Searching among crystals of space group Imm2 for a given Young's modulus

Candidates from a set of 13 crystals of space group Imm2 are calculated in turn, with MACE-MPA-0 in MACE 0.3.16, until one has a Young's modulus within 10.00 GPa of 55.69 GPa. Earlier calculations give the volume per atom for every candidate. The values are as follows.

| candidate | volume per atom (Å³) |
|---|---|
| ZrSiGeSnO8 | 10.938 |
| Ga3As2P | 22.636 |
| Hf2Ti3C2N3 | 10.741 |
| Mg2BeO3 | 10.373 |
| NbWMoSi6 | 13.874 |
| Zn3Te2Se | 27.649 |
| Ba3SrBiSb | 43.222 |
| Zn2CrTe3 | 30.643 |
| TiNiS2 | 14.852 |
| ZrHfTi2NbN5 | 10.917 |
| MgZn2CdGe2O8 | 11.571 |
| Fe3CoB4 | 7.770 |
| CuAuSn2 | 21.707 |

In earlier results for crystals of space group Imm2, the volume per atom and the Young's modulus mostly move in opposite directions: a larger volume per atom comes with a lower Young's modulus. The search uses this.

1. For the first candidate, Fe3CoB4, the calculated Young's modulus is 410.54 GPa.
2. This is too high, so a crystal with a larger volume per atom is next: Zn2CrTe3, with 30.643 Å³. It gives 39.74 GPa.
3. A straight line through the last two results puts the target at a volume per atom of about 29.659 Å³. Of the remaining candidates, Zn3Te2Se is nearest, with 27.649 Å³. It gives 57.64 GPa.

The search is complete. This crystal is the one that was looked for.